### Selecting from crystals of space group P4/mmm that contain bromine a crystal with a required elastic constant C13

The target is an elastic constant C13 of 13.2 GPa, within 0.4 GPa, among 8 crystals of space group P4/mmm that contain bromine. Calculations with SevenNet-0 in SevenNet were done for one candidate at a time. Earlier calculations give the mean nearest-neighbour distance for every candidate, as shown in the following table.

| candidate | mean nearest-neighbour distance (Å) |
|---|---|
| K4HBr3 | 3.185 |
| Tl2PBr | 3.208 |
| Rb2IBr | 3.728 |
| K2IBr | 3.596 |
| Cs6IBrO2 | 3.175 |
| Tl2BrF | 3.144 |
| Cs2HgPbBr6 | 3.093 |
| Cs2IBr | 3.909 |

The choice of candidates was guided by earlier results for crystals of space group P4/mmm that contain bromine, in which a larger mean nearest-neighbour distance is mostly accompanied by a lower elastic constant C13.

For the first candidate, Tl2BrF, the elastic constant C13 is 9.8 GPa.

Since the result is too low, I moved to Cs2HgPbBr6, whose mean nearest-neighbour distance is smaller at 3.093 Å, and this gives 13.0 GPa.

This lies close enough to the target of 13.2 GPa, so the search ended with this crystal after two runs.